To find the biaxial strain in the (100) plane at which the in-plane stress of W2Si3Ge (Amm2) comes to 8.0 GPa (within 2.0 GPa), I ran PBE calculations in CP2K. As for the grid, it covers -3, -1.5, +1.5 and +3 % and nothing in between, since no other settings could be run.

A first run at -1.5 % yields -8.6 GPa.

So far the result is too low, and more stretching needs more tensile stress. That points to +3 %, and running it gave 13.0 GPa.

A straight line through the last two runs reaches the target at about +2.0 %. The nearest available setting is +1.5 %, which gives 7.2 GPa.

That is within tolerance of the target, so the search stops here.

Below is each run mentioned above, listed in the order it was made.

```
strain (%),in-plane stress (GPa)
-1.5,-8.6
3,13.0
1.5,7.2
```